This search finds the pressure that gives Rh (hcp) a maximum zone-centre phonon frequency without LO shift of 332.60 cm⁻¹, within 0.70 cm⁻¹. Each run is an MEAM calculation in LAMMPS 22 Jul 2025. Calculations are available only at 0, 1.5, 3, 4.5 and 6 GPa.

A first calculation at 0 GPa returns 319.41 cm⁻¹. Since the first run sat at the edge of the available settings and fell short of the target, the search can move in one direction only. 1.5 GPa comes next and yields 322.81 cm⁻¹. A straight line through the last two runs reaches the target at about 5.8 GPa. The nearest available setting, 6 GPa, gives 332.58 cm⁻¹. This matches the target within the tolerance. The search ends here, after three runs.